**Density of crystals that contain vanadium: search for a target value**

To find which of 10 crystals that contain vanadium has a density of 8.62 g/cm³ within 0.20 g/cm³, candidates are calculated singly with PBE in SIESTA 5.4.2.

The mean atomic mass is already known for each candidate:

| candidate | mean atomic mass (u) |
|---|---|
| VW2MoSi8 (P-1) | 61.6 |
| Mg2VBiN4 (I-4m2) | 45.6 |
| ZrV2 (cubic Laves) | 64.4 |
| Ta2VMoP4 (Pm) | 79.1 |
| VW3 (Fm-3m) | 150.6 |
| VC (rock salt) | 31.5 |
| Ti4VC5 (R-3m) | 30.2 |
| VSi2 (P6_422) | 35.7 |
| NaVS2 (R3m) | 34.5 |
| V2RuWO10 (Pmn2_1) | 39.1 |

The choice among crystals that contain vanadium is guided by earlier results. Within crystals that contain vanadium, a higher mean atomic mass mostly comes with a higher density.

First, Ti4VC5 is calculated: 5.05 g/cm³. This is too low, so a crystal with a higher mean atomic mass is next: ZrV2, at 64.4 u. It gives 6.41 g/cm³. Since the value is below the target, Ta2VMoP4 is chosen for its higher mean atomic mass of 79.1 u. Its result is 8.59 g/cm³. This is the crystal that was looked for, and the search ends.